Which biaxial strain in the (0001) plane gives SiGe (R3m) a mean nearest-neighbour distance of 2.3979 Å? A deviation of up to 0.0010 Å is accepted. The mean nearest-neighbour distance is calculated with Tersoff in LAMMPS. The choice of setting is limited to 0, +0.8, +1.6 and +2.4 %.

We start at 0 % and get 2.3827 Å. The value so far is too low. Since stretching a crystal usually moves its atoms apart, the next setting is +0.8 %. It gives 2.3900 Å. The linear estimate from the last two runs is about +1.67 %. We take +1.6 %, the nearest available, and obtain 2.3972 Å. This is within the tolerance. The search ends.